## Picking one crystal from crystals of space group P4/mmm by its Young's modulus

Among 15 crystals of space group P4/mmm, one with a Young's modulus of 99 GPa, within 6 GPa, is sought. Each candidate gets its own PET-OMAD-S calculation in UPET. Volume per atom of each candidate, from earlier calculations:

| candidate | volume per atom (Å³) |
|---|---|
| MgAuPd6 | 15.00 |
| AlCu | 12.98 |
| CsCdIBr2 | 35.56 |
| TiZnIr2 | 13.89 |
| Cs2CuAsBr6 | 29.73 |
| ZrAl | 18.78 |
| MgCdTeSe | 24.09 |
| TiTaVAl5 | 15.35 |
| YPbS2 | 23.04 |
| CsSnICl2 | 37.42 |
| InPt5P | 15.51 |
| RbCu4S3 | 17.34 |
| La2PSe | 27.13 |
| NaLiH2 | 11.06 |
| Sr2AgCBr | 24.33 |

Earlier results for crystals of space group P4/mmm show that those with a larger volume per atom mostly have a lower Young's modulus. This guides the choice.

The search begins with CsSnICl2, whose Young's modulus is 23 GPa.

That is below the target, so the next candidate should have a smaller volume per atom: La2PSe, whose volume per atom is 27.13 Å³. It gives 60 GPa.

Linear estimate from the last two results: a volume per atom of about 16.28 Å³. Next is InPt5P (15.51 Å³), the closest left, with 168 GPa.

A linear estimate from the last two results points to a volume per atom near 22.93 Å³. The closest remaining candidate is YPbS2, at 23.04 Å³, which gives 65 GPa.

The last two results give a linear estimate of about 20.55 Å³ for the volume per atom. Among the remaining crystals ZrAl is closest, at 18.78 Å³. It gives 136 GPa.

Nothing found after five runs. Going by the results and the search rule, the volume per atom sought lies between 18.78 Å³ and 23.04 Å³. No remaining candidate sits in that interval. The nearest result was that of YPbS2, 65 GPa.